The question addressed here is the biaxial strain in the (001) plane needed for the minimum direct gap of Sr2HfTiO6 (Amm2) to reach 2.964 eV within 0.008 eV. It is answered by LDA calculations run in SIESTA. The crystal structures used in these calculations had previously been relaxed with PBEsol. Calculations are available only at -2, -1, 0, +1 and +2 %.

The initial run is made at 0 % and gives 2.935 eV. The result lies below the target. To find out which way to move, a second run is made at -1 %, giving 2.967 eV. This lies within the tolerance, and the search ends after two runs. An interpolation between the calculated points puts exactly 2.964 eV at about -0.91 %.